Which of 9 films that contain barium has a surface energy of 0.877 J/m² within 0.030 J/m² is determined by MACE-MPA-0+D3(BJ) calculations in MACE 0.3.16, one candidate at a time. The mean nearest-neighbour distance of each candidate is known from earlier calculations:

| candidate | crystal structure | film | mean nearest-neighbour distance (Å) |
|---|---|---|---|
| BaTeS2(100) | P-42_1m | 7.2 Å | 2.65 |
| Ba3In2O6(101) | I4/mmm | 4.1 Å | 2.27 |
| BaZrO3(100) | I4/mcm | 6.0 Å | 2.14 |
| Ba2YTaO6(110) | Fm-3m | 12.0 Å | 2.17 |
| Ba3Lu2O6(101) | I4/mmm | 8.4 Å | 2.25 |
| BaNaP(10-10) | P-62m | 6.8 Å | 2.97 |
| BaSrZr2O6(100) | I-42m | 8.8 Å | 2.16 |
| BaSr4O5(010) | Immm | 10.4 Å | 2.53 |
| BaS2(010) | C2/c | 9.6 Å | 2.44 |

Earlier results for films that contain barium show that those with a larger mean nearest-neighbour distance mostly have a lower surface energy, which guides the choice.

We start with Ba2YTaO6(110), which gives 1.579 J/m².

This is too high, so a crystal with a larger mean nearest-neighbour distance is next: BaTeS2(100), at 2.65 Å. It gives 0.453 J/m².

A straight line through the last two points meets the target at a mean nearest-neighbour distance of about 2.47 Å, so BaS2(010) (2.44 Å) is next. It gives 0.776 J/m².

This is too low, so a crystal with a smaller mean nearest-neighbour distance is next: Ba3In2O6(101), at 2.27 Å. It gives 0.872 J/m².

With the target of 0.877 J/m² met within tolerance, this crystal ends the search. In total, four runs were made.